**Finding the share of Mg replaced by Ca that gives Mg2Ge (antifluorite) a target lattice parameter a**

At which share of Mg replaced by Ca does the lattice parameter a of Mg2Ge (antifluorite) reach 6.3415 Å, within 0.0400 Å? Calculations with PET-OMAD-S in UPET 0.3.1 answer this. Calculations are available only at the following settings: 0, 12.5, 50, 75 and 100 %.

We start at 12.5 % and obtain 6.4575 Å. This is too high, and one run does not show which way to go. A second run at 0 % gives 6.3590 Å. Here the result meets the tolerance, and the search ends.